Biaxial strain in the (001) plane needed for a chosen volume per atom in La2Ti2O7 (Cmc2_1)

For La2Ti2O7 (Cmc2_1), I need the biaxial strain in the (001) plane that brings the volume per atom to 12.701 Å³, within 0.020 Å³. The runs use PBEsol in the unnamed code. The available settings are 0, +1, +2 and +3 %, and nothing in between.

The first run, at 0 %, gives 12.435 Å³. The value so far is too low. Since stretching a crystal usually gives it more volume, I moved to +2 %, which gave 12.692 Å³. This result is within the tolerance, so no further runs are needed.